**Finding the right band gap among crystals that contain antimony**

Goal: find which of 12 crystals that contain antimony has a band gap of 0.6 eV, within 0.1 eV. We calculate the band gap one candidate at a time with HSE06@PBE in GPAW. The structures used here were relaxed with PBEsol first. We already have the mean atomic mass for all candidates, listed here:

```
candidate,structure,mean atomic mass (u)
BaSrSb4O12,P2/m,50.22
InSbO4,P3_121,50.10
LiZnSb,half-Heusler,64.69
TlSbO3,R-3,74.83
AlGa3SbAsP2,Pm,61.85
Al2GaInSb4,Pm,90.69
AlGa5Sb6,R3,92.18
Ca4SbAsO,I4mm,53.28
CsKAgSbCl6,P4/nmm,61.43
B4Sb2AsP,P-42m,49.08
Ca2MgSb2H4O10,P-1,26.95
Al4SbAs3,Cm,56.81
```

Earlier results for crystals that contain antimony show that those with a higher mean atomic mass mostly have a smaller band gap, which helps pick the next candidate. The first run is Ca2MgSb2H4O10, giving 4.5 eV. Too high, so we chose TlSbO3, with a higher mean atomic mass of 74.83 u. It gives 3.2 eV. The last result is above the target, so the search moves to a higher mean atomic mass. AlGa5Sb6, with 92.18 u, gives 0.7 eV. Good enough. AlGa5Sb6 comes out at 0.7 eV, so we stop here after three runs.